Data on films with (110) faces that contain tellurium: selection by electron affinity

Sought: a crystal among 10 films with (110) faces that contain tellurium whose electron affinity is 3.28 eV, within 0.08 eV. The electron affinity is obtained with HSE06 in VASP, for one candidate at a time. The crystal structures had been relaxed with PBEsol before these calculations.

The following table lists the candidates together with their band gap, taken from earlier calculations.

| candidate | crystal structure | film | band gap (eV) |
|---|---|---|---|
| Hg2TeSe(110) | – | 9 Å, Te at the surface | 1.2 |
| CaTe(110) | rock salt | 8.9 Å | 2.4 |
| ZnTe(110) | zinc blende | 4.3 Å | 3.2 |
| SrZnTe2(110) | – | 9 Å, Zn at the surface | 0.8 |
| TiPtSn2Te8(110) | – | 11 Å, Ti at the surface | 0.9 |
| GaAgTe2(110) | I-42d | 11.1 Å | 2.0 |
| ZnCdTe2(110) | I-42d | 11.1 Å | 2.4 |
| InCuTe2(110) | I-42d | 6.5 Å | 0.9 |
| Ga2Cu2Te3Se(110) | – | 8 Å, Se at the surface | 1.7 |
| Pb5TeSe4(110) | C2/m | 8.2 Å | 1.4 |

A trend known from earlier results for films with (110) faces that contain tellurium was used: a larger band gap mostly goes with a smaller electron affinity.

1. First, GaAgTe2(110) is calculated, giving an electron affinity of 3.66 eV.
2. A crystal with a larger band gap is required, as the last value is too high. ZnCdTe2(110), whose band gap is 2.4 eV, yields 3.32 eV.

The target of 3.28 eV is matched within the tolerance by this crystal, and the search was closed after two runs.